The search covers 10 crystals of space group R-3c. The goal is a mean nearest-neighbour distance of 2.1594 Å within 0.0300 Å, calculated for each candidate in turn with r2SCAN in VASP. Here is the known mean atomic mass of each candidate.

```
candidate  mean atomic mass (u)
TiBO3                     21.33
Ba4PdO6                   68.34
YScO3                     36.37
Ti3N2                     34.32
LaLuO3                    72.38
LuPO3                     50.79
Zr3N2                     60.34
ScBiO3                    60.39
VBO3                      21.95
CdSeO3                    47.88
```

We pick candidates with a simple rule that holds for crystals of space group R-3c: a higher mean atomic mass usually comes with a larger mean nearest-neighbour distance. For CdSeO3, the first candidate, you obtain 1.9125 Å. That is too low, so the next candidate has a higher mean atomic mass: ScBiO3, with 60.39 u. It gives 2.1408 Å. The value is close enough to 2.1594 Å, so this crystal is the answer.